This search looks among 12 crystals that contain beryllium for one whose cohesive energy is 3.229 eV/atom within 0.100 eV/atom, calculating candidates one by one with RPA@HF in VASP 6.6.1. The calculations start from structures that had already been relaxed with r2SCAN. The candidates and their known mean atomic mass are listed below.

```
candidate   structure  mean atomic mass (u)
MgBeC4           Cmmm                  13.6
Be4Se3O         P-43m                  36.1
ZnBeSe2           R3m                  58.1
BeAl2SiAs4      I-42m                  48.8
Be2GaCuS4       I-42m                  34.9
BeCdTeSe         Pmm2                  82.0
ZnBeTe2           R3m                  82.4
BeO          wurtzite                  12.5
BeAl2SiN4       I-42m                  18.4
Be4S3O          P-43m                  18.5
BeAl2SiP4       I-42m                  26.9
Be2AlCuS4       I-42m                  29.6
```

Since earlier results for crystals that contain beryllium show a higher mean atomic mass mostly accompanying a lower cohesive energy, the search among them relied on this tendency. The search starts with Be2GaCuS4, for which the cohesive energy is 3.895 eV/atom. With the result too high, the search moves to BeAl2SiAs4, whose mean atomic mass of 48.8 u is higher, and obtains 3.493 eV/atom. Following a linear estimate of about 57.9 u for the mean atomic mass, we choose ZnBeSe2, the closest remaining candidate at 58.1 u, and obtain 3.207 eV/atom. Since this result lies within the tolerance, the crystal is the one sought, and no further candidates were needed.